The task is to find, among 10 crystals that contain bismuth, one with a band gap of 1.03 eV within 0.04 eV. Candidates are calculated one by one with rVV10 in VASP 6.6.1. The formation energy of each candidate is known from earlier calculations and is listed below.

| candidate | structure | formation energy (eV/atom) |
|---|---|---|
| Tl4BiSb3 | I4/mmm | 0.050 |
| TaPb2BiO6 | Pmm2 | -1.884 |
| PbBiAsI2 | P-6m2 | -0.262 |
| Al4BiSb3 | I4mm | 0.027 |
| SnBiSbTe4 | R3m | -0.213 |
| Bi5AsTe3Se3 | P3m1 | -0.260 |
| InGeBi3Te7 | P3m1 | -0.201 |
| Ge2BiSbTe5 | P3m1 | -0.134 |
| GeSnBi2Sb2S8 | R3m | -0.446 |
| Pb2Bi2Te5 | P-3m1 | -0.250 |

Earlier results for crystals that contain bismuth show that those with a higher formation energy mostly have a smaller band gap. This guides the choice among the candidates.

Starting with Pb2Bi2Te5, the result is 0.00 eV.

The result is too low. A crystal with a lower formation energy follows, TaPb2BiO6 at -1.884 eV/atom, and gives 1.23 eV.

To lower the result, a crystal with a higher formation energy is taken: PbBiAsI2 (-0.262 eV/atom). Its result is 0.00 eV.

Too low, so the search moves to a lower formation energy. The choice is GeSnBi2Sb2S8, with -0.446 eV/atom, which gives 0.56 eV.

After four runs, no crystal has been found. The results and the guiding rule place the formation energy of the wanted crystal between -1.884 eV/atom and -0.446 eV/atom. None of the remaining candidates has a formation energy in this interval. The nearest value, 1.23 eV, belongs to TaPb2BiO6.